Runs with GLLB-SC in GPAW are to find the strain along [110] under uniaxial stress at which the minimum direct gap of Zr3SiO8 (P-43m) is 7.053 eV, within 0.020 eV. Relaxation of the structures was done earlier, with r2SCAN. Runs are possible only at 0, +1.2, +2.4 and +3.6 %.

First run at +1.2 %: 6.915 eV. Below target, direction unknown. Second run at +3.6 %: 6.691 eV. By a linear estimate the target lies at about −0.3 %. Next run at 0 %, the nearest setting: 7.042 eV. That meets the target of 7.053 eV within tolerance after three runs. Search complete.